The biaxial strain in the (0001) plane at which Li4MnCo3O8 (R-3m) attains a density of 4.865 g/cm³, within 0.010 g/cm³, is sought through calculations with PET-OMat-S in UPET 0.3.1. The computed data cover only the settings -3, -2, -1 and 0 %.

At 0 % the result is 4.786 g/cm³.

The result is too low, and because stretching a crystal usually lowers its density, the correction points toward -1 %. The run there gives 4.860 g/cm³. As this lies within the tolerance, no further runs are needed. The search took two runs.